Calculations with PBEsol, performed in VASP 6.6.1, are used to locate the share of Y replaced by Hf at which YB2 (P6/mmm) has a longitudinal speed of sound of 8.1 km/s, within 0.1 km/s. Within this study, a crystal can be computed at 0, 33.3, 66.7 and 100 % only.

Starting at 66.7 % gives a value of 7.7 km/s.

The result is too low. To learn which way the value moves, a second calculation is made at 33.3 %, which returns 8.1 km/s. The result falls within the tolerance, which concludes the search.